For CsLaSn2O6 (P4/mmm), the strain along [001] under uniaxial stress is to be found at which the mean nearest-neighbour distance equals 2.230 Å within 0.001 Å. To this end, a series of calculations is performed in SevenNet with SevenNet-0. Runs were possible at -1.5, -1, -0.5 and 0 % only, and the discussion below is confined to these settings.

At 0 %, the initial calculation yields a value of 2.236 Å. At -1 %, the calculation gives 2.230 Å. This setting was selected because the preceding value was too high and because stretching a crystal usually moves its atoms apart. This is sufficiently close to the target value of 2.230 Å, and the search ends here.